At which strain along [110] under uniaxial stress does the static permittivity of GaAlN2 (P4/mmm) reach 30.41, to within 0.06? We answer this with PBEsol calculations in VASP. We can run the calculations at -0.5, 0, +0.5 and +1 %, and at no other settings.

Our first run is at −0.5 %. It yields 30.28. Starting from an extreme setting gave a value that is too low. That leaves settings on one side only, and the next run, with 0 %, gives 30.43. That is within the tolerance, which ends the search after two runs. An interpolation between the runs puts the exact value of 30.41 at about −0.067 %.